# Biaxial strain in the (0001) plane required for a target phonon-limited hole mobility at 300 K in CaAlSiH (P3m1)

The target is a phonon-limited hole mobility at 300 K of 308.4 cm²/(V s) for CaAlSiH (P3m1), within 7.0 cm²/(V s), and the setting to be found is the biaxial strain in the (0001) plane. All runs use PBEsol in Quantum ESPRESSO. For the mobility, the bands were fitted to HSE06 in VASP, and the electron–phonon couplings come from a GGA in Quantum ESPRESSO. Calculations can be run only at the following settings: -3, -2, -1 and 0 %.

At 0 %, the first calculation gives 359.7 cm²/(V s). The starting setting sat at the edge of what is available, and the value it produced is too high. That leaves only settings on one side. Running -2 % next gives 327.2 cm²/(V s). From the last two runs, a linear estimate places the target near -3.2 %. The run at -3 %, the nearest available setting, gives 291.3 cm²/(V s). Since -3 % and -2 % are adjacent settings and their results enclose 308.4 cm²/(V s) without meeting the tolerance, no setting satisfies the search. The nearest result, 291.3 cm²/(V s), belongs to -3 %. Linear interpolation between the two results suggests about -2.5 % for 308.4 cm²/(V s).